At which strain along [010] under uniaxial stress does the volume per atom of TiAlPdAs (Pmn2_1) reach 17.20 Å³, within 0.01 Å³? Calculations with PBE in CP2K answer this. Calculations can be run at -0.8, 0, +0.8 and +1.6 % and at no other settings.

The search starts at 0 % with a result of 17.15 Å³. It is known that stretching a crystal usually gives it more volume. As the value so far is too low, +1.6 % is chosen next and yields 17.25 Å³.

From a straight line through the last two results, the target lies near +0.80 %. At +0.8 %, the closest available setting, the result is 17.20 Å³. The tolerance is met, which completes the search after three runs.